Search among crystals that contain carbon for a target transverse speed of sound

The aim was to find, among 12 crystals that contain carbon, one whose transverse speed of sound is 3.7 km/s to within 0.1 km/s. I used PET-OMat-S in UPET 0.3.1 and calculated one candidate at a time. The table below gives the known mean atomic mass of every candidate.

```
candidate    structure  mean atomic mass (u)
NbCrAlC         P6_3mc                    46
WMo2C3              Cm                    69
Ta2VC3            Immm                    75
Ti3Al2Mo3C4       P3m1                    44
NbSiC2           P-4m2                    36
Si5GeSnC5           P3                    33
VSi3C4            P3m1                    23
Zr2Hf3C5          C2/m                    78
Ta2MoCN2          Amm2                    83
ZrTi2MoC4         C2/m                    41
Hf8Al4CN3        P-3m1                    99
Hf2Nb3C2N3        C2/m                    70
```

For crystals that contain carbon, earlier results indicate that a higher mean atomic mass mostly goes with a smaller value of transverse speed of sound, and I chose the candidates with this in mind.

1. For the first candidate, Si5GeSnC5, the transverse speed of sound is 5.5 km/s.
2. Too high, so I looked for a higher mean atomic mass and took Zr2Hf3C5 (78 u). The result is 4.0 km/s.
3. The linear estimate from the last two results is a mean atomic mass of about 87 u. Among the remaining crystals, Ta2MoCN2 with 83 u is nearest, and its result is 3.7 km/s.

This crystal meets the target of 3.7 km/s, and I ended the search here.